At which biaxial strain in the (010) plane does RuWO4 (Cmmm) have a mean nearest-neighbour distance of 1.9551 Å, within 0.0020 Å? To be answered by PBE calculations in CP2K 2026.2. Runs are available only at -2, -1, 0, +1 and +2 %.

Start at 0 %. Result: 1.9656 Å. Because stretching a crystal usually moves its atoms apart, a value that is too high calls for a step toward −2 %. Run at −2 %: 1.9436 Å.

Estimate by straight line: −1.0 %. Next run at −1 %: 1.9555 Å. This is within the tolerance around the target of 1.9551 Å, so the search ends here after three runs.